## Screening point defects in crystals that contain hydrogen by gap between filled and empty levels

The aim is to find, among 12 point defects in crystals that contain hydrogen, one with a gap between filled and empty levels of 0.7 eV, within 0.1 eV. Candidates are calculated one by one with r2SCAN in GPAW 26.7.0. From earlier calculations, the candidates have the following distances to the site's neighbours:

| candidate | crystal structure | defect | mean distance to neighbours (Å) |
|---|---|---|---|
| CsH | CsCl type | Cl-doped, cell of 32 atoms | 3.416 |
| LiHS | Pmc2_1 | Br-doped, cell of 24 atoms | 2.512 |
| KHF2 | I4/mcm | Rb-doped, cell of 32 atoms | 2.831 |
| Na2LiAlH6 | Fm-3m | Zn-doped, cell of 40 atoms | 1.890 |
| NaHF2 | R-3m | Pb-doped, cell of 32 atoms | 2.619 |
| RbLi2H3 | P-3m1 | 25% Mg | 2.198 |
| CaH2CClO3 | C2/m | Te-doped, cell of 32 atoms | 2.340 |
| RbNaH2 | P4/mmm | Cs-doped, cell of 32 atoms | 2.881 |
| CaMg3H8 | Immm | Au-doped, cell of 24 atoms | 1.919 |
| CsRbH2 | P4/mmm | K-doped, cell of 32 atoms | 3.128 |
| NaH | rock salt | Sn-doped, cell of 32 atoms | 2.560 |
| LiH | rock salt | 12.5% Ni | 1.796 |

In earlier results for point defects in crystals that contain hydrogen, those with a larger distance to the site's neighbours mostly have a larger gap between filled and empty levels. The choice of candidate follows this trend. Candidate one is Cs-doped RbNaH2, at 2.3 eV. This is too high, so the next candidate has a smaller distance to the site's neighbours: Br-doped LiHS, at 2.512 Å. It gives 2.6 eV. Contrary to the rule, the result for Br-doped LiHS is further from the target. Other factors besides the distance to the site's neighbours play a part, and the search proceeds. Since the result lies above the target, RbLi2H3 with 25% Mg comes next, with a smaller distance to the site's neighbours of 2.198 Å. Its value is 0.0 eV. By a linear estimate from the last two results, the target lies near a distance to the site's neighbours of 2.283 Å. The closest candidate left is Te-doped CaH2CClO3 (2.340 Å), which yields 0.7 eV. With this result, the crystal sought is found after four runs.